SnO2 (rutile): reaching a set maximum gap near the Fermi level by adjusting share of Sn replaced by Na

For SnO2 (rutile), I want to know at which share of Sn replaced by Na the maximum gap near the Fermi level equals 1.16 eV to within 0.02 eV. I run the unnamed code with r2SCAN+D3(BJ) at a series of settings to find out. For this question I am limited to the settings 0, 6.25, 12.5 and 25 %, and I cannot place runs between them.

I started at 12.5 %, which gives 1.19 eV.

The value is above the target, and with a single point I cannot tell which way to move. I tried 25 % next and got 1.15 eV.

That result, 1.15 eV at 25 %, is close enough to 1.16 eV, and the search ends here after two runs.

The runs, interpolated, give about 21.88 % as the setting for exactly 1.16 eV.